### Screening crystals of space group C2/m by Young's modulus

Our search covers 13 crystals of space group C2/m. The target is a Young's modulus of 60.6 GPa with a tolerance of 7.0 GPa. Each step is one calculation with MACE-MPA-0 in MACE 0.3.16. Earlier calculations provide a useful starting point. The table lists the volume per atom of every candidate.

| candidate | volume per atom (Å³) |
|---|---|
| Sr2ZrSnO6 | 14.04 |
| Zr2NbAl9 | 16.54 |
| Y2ScAu3O6 | 16.16 |
| IrRu3O8 | 11.00 |
| Mn3CoTe4 | 21.65 |
| Pb5Se3S2 | 29.04 |
| LiCu7O4 | 13.08 |
| Na2CrInO4 | 11.93 |
| Ti3VO8 | 10.64 |
| NbRu4Mo | 15.12 |
| TiO2 | 12.31 |
| Mg4HfSnO8 | 12.01 |
| Co2Cu | 11.30 |

A trend from earlier results guides the choice. Among crystals of space group C2/m, those whose volume per atom is larger mostly have a Young's modulus that is lower.

1. We begin with NbRu4Mo. Its Young's modulus comes out as 162.6 GPa.
2. That is too high, so next we pick a crystal with a larger volume per atom: Mn3CoTe4, at 21.65 Å³. It gives 59.6 GPa.

The result lies within the tolerance, so we have found the crystal we wanted after two runs.